### Biaxial strain in the (001) plane and the volume per atom of Al7Cu2Ru5 (P4/mmm)

The task is to find the biaxial strain in the (001) plane at which Al7Cu2Ru5 (P4/mmm) has a volume per atom of 13.845 Å³, to within 0.030 Å³. Calculations with PET-OMat-S, run in UPET, are used for this. The setting can take only the values 0, +0.8, +1.6 and +2.4 %, and each run uses one of these.

The first run, at 0 %, gives 13.490 Å³. The value so far is too low. Since stretching a crystal usually gives it more volume, the next setting is +1.6 %, which gives 13.755 Å³.

The last two results, joined by a straight line, meet the target at about +2.14 %. At +2.4 %, the available setting closest to this, the result is 13.900 Å³. No setting meets the target. The target of 13.845 Å³ lies between the results for +1.6 % and +2.4 %, which are neighbouring settings, but neither result is within the tolerance. The closest is +2.4 %, with 13.900 Å³. A straight line between the two results reaches 13.845 Å³ at about +2.10 %.

In order of execution, the runs described above are as follows.

```
strain (%)  volume per atom (Å³)
0                         13.490
1.6                       13.755
2.4                       13.900
```